Target: a change in volume per atom of 1.5 %, within 0.1 %, among 12 silver-doped crystals. Method: SevenNet-0 in SevenNet 0.13.0, one candidate per run. The following values of distance to the site's neighbours come from earlier calculations on the candidates.

```
candidate  crystal structure                                                             defect  mean distance to neighbours (Å)
HfRu                    Cmmm  Ag-doped, −2% biaxial strain in the (110) plane, cell of 32 atoms                            3.023
SnSe               rock salt                                         Ag-doped, cell of 32 atoms                            2.944
Li5Tl2                  R-3m                                         Ag-doped, cell of 28 atoms                            3.058
PdPb2                 I4/mcm                                         Ag-doped, cell of 24 atoms                            3.064
LuNi2B2C              I4/mmm                                         Ag-doped, cell of 30 atoms                            2.271
Mg3MoN4               Pmn2_1                                         Ag-doped, cell of 32 atoms                            2.343
TiAlCu2              Heusler                                         Ag-doped, cell of 32 atoms                            2.701
Mg4ZnO5                 R-3m                                         Ag-doped, cell of 40 atoms                            2.292
SnSiO4                  Cmmm                                         Ag-doped, cell of 24 atoms                            2.144
PdTe               NiAs type                                         Ag-doped, cell of 32 atoms                            2.976
Nb3Au2                I4/mmm                                         Ag-doped, cell of 25 atoms                            3.058
LuInCu2              Heusler                                         Ag-doped, cell of 32 atoms                            2.847
```

Earlier results for silver-doped crystals show that those with a larger distance to the site's neighbours mostly have a smaller change in volume per atom. This guides the choice of the next candidate.

The first candidate is Ag-doped PdPb2, with a change in volume per atom of 1.1 %. Because the last result falls short of the target, Ag-doped PdTe is taken next for its smaller distance to the site's neighbours of 2.976 Å. Its result is 1.0 %. This runs against the rule of thumb: the result for Ag-doped PdTe lies further from the target. The distance to the site's neighbours is therefore not the only thing that matters, and the search proceeds. Because the last result falls short of the target, Ag-doped LuInCu2 is taken next for its smaller distance to the site's neighbours of 2.847 Å. Its result is -0.3 %. Ag-doped LuInCu2 takes the value further from the target, not closer, which shows that the distance to the site's neighbours is only part of the picture. The search carries on. Since the value is too low, the next crystal should have a smaller distance to the site's neighbours. The choice is Ag-doped Mg3MoN4, at 2.343 Å, and it yields 1.5 %. The deviation is within the tolerance. The crystal sought has therefore been found after four runs.